Which share of Cu replaced by Pd sets the density of states near the Fermi level of Cu3Ag3Sn2 (Pmm2) to a given value

The aim is the share of Cu replaced by Pd at which Cu3Ag3Sn2 (Pmm2) has a density of states near the Fermi level of 0.310 states/eV per atom (tolerance 0.005 states/eV per atom). Runs were done with r2SCAN in the unnamed code. Only 0, 33.3, 50, 83.3 and 100 % can be run, and nothing in between.

At 50 % the result is 0.322 states/eV per atom. The value is above target. To find the direction, a second run at 100 % gives 0.378 states/eV per atom. Fitting a line through the last two results puts the target near 39 %. I ran the nearest setting, 33.3 %: 0.310 states/eV per atom. The target was 0.310 states/eV per atom, and this result is within the tolerance, which ends the search.